### Searching crystals of space group I-42d that contain tellurium for a chosen elastic constant C11

We look for a crystal among 9 crystals of space group I-42d that contain tellurium whose elastic constant C11 is 48.4 GPa, within 1.0 GPa. The elastic constant C11 is calculated with PET-MAD-S 1.6, using UPET, for one candidate after the other. We start from the formation energy of each candidate, which earlier calculations have already provided:

| candidate | formation energy (eV/atom) |
|---|---|
| AgInTe2 | -0.3787 |
| Cu2TeS | -0.1982 |
| GaCuTe2 | -0.3593 |
| TlCuTe2 | -0.1954 |
| GaAgTe2 | -0.3537 |
| Ga2GeTe | -0.2475 |
| NaAlTe2 | -0.8545 |
| YCuTe2 | -0.8511 |
| ScCuTe2 | -0.7605 |

We can narrow the search with a trend seen in earlier results for crystals of space group I-42d that contain tellurium: those with a higher formation energy mostly also have a higher elastic constant C11.

1. A first calculation for GaCuTe2 gives 71.1 GPa.
2. Too high. The next choice is YCuTe2, with a lower formation energy of -0.8511 eV/atom, and it yields 52.3 GPa.
3. The value lies above the target. We therefore choose a crystal with a lower formation energy, namely NaAlTe2 (-0.8545 eV/atom), which gives 48.5 GPa.

This result meets the tolerance, so this crystal is the one we wanted.